Using HSE06 in VASP, the electron affinity is calculated for one candidate after another, in order to find which of 11 films with (001) faces that contain oxygen reaches 4.97 eV within 0.10 eV. Before these calculations, the structures were relaxed with PBEsol.

For each candidate, the band gap has already been calculated. The values are as follows.

```
candidate          crystal structure                     film  band gap (eV)
TiSiO4(001)                     P2_1                    4.8 Å          2.208
ZrTiO4(001)                     P2/c                   12.7 Å          3.811
ZrGeO4(001)                   I4_1/a                   10.5 Å          5.694
Sb2O3(001)                      Pccn                   10.8 Å          2.892
ZrSO(001)                      P2_13                   11.4 Å          2.951
SiGeO4(001)                  P-42_1m                   16.7 Å          2.762
NaTaO3(001)                     Pnma                   10.9 Å          4.415
Ge3Sn3S4O8(001)                    –    8 Å, S at the surface          1.375
Zr3Se2O4(001)                      –   8 Å, Se at the surface          1.616
ZrO2(001)                   P4_2/mnm                    9.7 Å          5.406
Mg5Zn3Hg2O10(001)                  –  11 Å, Hg at the surface          0.802
```

The choice is guided by earlier results for films with (001) faces that contain oxygen: where the band gap is larger, the electron affinity mostly takes a smaller value. The search begins with NaTaO3(001). Its electron affinity is calculated to be 3.02 eV. The value is too low. Taking TiSiO4(001) next, whose band gap is 2.208 eV and thus smaller, gives 4.96 eV. This lies within the tolerance, and the crystal is accordingly the one sought.